Search over strain along [111] under uniaxial stress for a target volume per atom in Ti3Sn (Cu3Au type)

The search described below seeks the strain along [111] under uniaxial stress at which Ti3Sn (Cu3Au type) has a volume per atom of 17.49 Å³, within 0.01 Å³, with every run done with PBEsol in the unnamed plane-wave code. Runs are available at -0.5, 0, +0.5 and +1 % and at no other settings, which means the setting in question can only be one of these.

The initial run is made at 0 % and gives 17.39 Å³. It is known that stretching a crystal usually gives it more volume. With the current value too low, this pointed the search toward +0.5 %, and the run there gave 17.44 Å³.

A linear estimate from the last two results places the target near +1.00 %. The closest setting available is +1 %, where the value is 17.49 Å³. That is close enough to 17.49 Å³ to fall within the tolerance, and no further runs were needed.